Picking a crystal by bulk modulus from among crystals of four elements

The question here is which of 11 crystals of four elements has a bulk modulus of 144.95 GPa, within 6.00 GPa. We calculate the bulk modulus one candidate at a time with LDA in VASP 6.6.1.

From earlier calculations, we already know the formation energy of each candidate:

| candidate | structure | formation energy (eV/atom) |
|---|---|---|
| Al2In3AsP4 | R3m | -0.3348 |
| SrNbSeO2 | P4/mmm | -2.3743 |
| AlGaIn2As4 | Pmm2 | -0.2806 |
| SrNbSO2 | P4/mmm | -2.6022 |
| Ba2TaFeO6 | P4/mmm | -2.9287 |
| Al4Sb2AsP | I-4 | -0.3140 |
| MgZnSi2O6 | R3 | -2.8849 |
| SrNbTeO2 | P4/mmm | -1.9675 |
| Sc2AlGaO6 | P-6m2 | -3.3969 |
| Mg2SiSnN4 | I-4 | -1.0487 |
| Mg2CdHg2Te5 | I-4m2 | -0.4538 |

To choose the next candidate, we lean on earlier results for crystals of four elements, which show that those with a higher formation energy mostly have a lower bulk modulus.

First up is AlGaIn2As4, with a bulk modulus of 66.87 GPa. As the result falls short of the target, SrNbTeO2, with a lower formation energy of -1.9675 eV/atom, is calculated next and gives 112.18 GPa. A straight line through the last two results puts the target at a formation energy of about -3.1875 eV/atom. Of the crystals left, Sc2AlGaO6 comes closest with -3.3969 eV/atom, and it gives 216.24 GPa. A straight line through the two latest results crosses the target at a formation energy of about -2.4176 eV/atom. So we pick SrNbSeO2, with -2.3743 eV/atom, and get 134.85 GPa. From the last two results, a straight line says we need a formation energy of roughly -2.5012 eV/atom. Among the remaining crystals, SrNbSO2 is nearest with -2.6022 eV/atom. Its result is 149.14 GPa. This is the one, so we stop the search here.